To find where the lattice parameter a of LiPtRhBi (F-43m) equals 6.3210 Å within 0.0090 Å, we vary the pressure and calculate each setting with PBEsol in Quantum ESPRESSO 7.5. We compute this quantity only at 0, 3, 6 and 9 GPa.

At 3 GPa, the calculation yields 6.3443 Å.

Because pressure usually shortens the lattice parameters and the present value is too high, we choose 9 GPa as the next setting. It gives 6.2622 Å.

A straight line through the last two runs reaches the target at about 4.7 GPa. The nearest available setting, 6 GPa, gives 6.3016 Å.

The results for 3 GPa and 6 GPa enclose the target of 6.3210 Å, but the available settings do not allow a closer approach. The nearest result comes from 6 GPa and equals 6.3016 Å. Linear interpolation gives an estimate of about 4.6 GPa for the target.